Adjustment of the share of N replaced by C to reach a chosen volume per atom for Ta4Nb2N3 (Cm)

This workflow searches for the share of N replaced by C that brings the volume per atom of Ta4Nb2N3 (Cm) to 13.71 Å³ (tolerance 0.03 Å³). Each run is an r2SCAN calculation in VASP 6.6.1. Runs are possible at 0, 33.3, 66.7 and 100 % and at no other setting.

The first run, at 100 %, gives 13.90 Å³. The first run used a setting at the end of the available range, and its result was too high. Only settings on one side therefore remain, and the next to try is 33.3 %, which gives 13.51 Å³. A straight line through the last two runs reaches the target at about 68 %. The nearest available setting is 66.7 %, which gives 13.71 Å³. With this value inside the tolerance, the workflow finishes.